Adjusting the share of Br replaced by Cl to set the density of Zn2PBr (P3m1)

Using PBE+D3(BJ) in the unnamed code, we seek the share of Br replaced by Cl for which the density of Zn2PBr (P3m1) comes to 4.288 g/cm³, allowing a tolerance of 0.030 g/cm³. Because the runs could be performed only at 0, 33.3, 66.7 and 100 %, the search for the wanted value is restricted to these settings.

We begin at 66.7 %, which yields 3.894 g/cm³.

The result lies below the target, and with only one run the direction is unknown, so a second run follows at 100 %, giving 3.696 g/cm³.

From the last two runs, a linear estimate puts the target at roughly 0 %. At 0 %, the closest setting available, the result is 4.285 g/cm³.

This meets the target of 4.288 g/cm³ within the tolerance, and the search stops.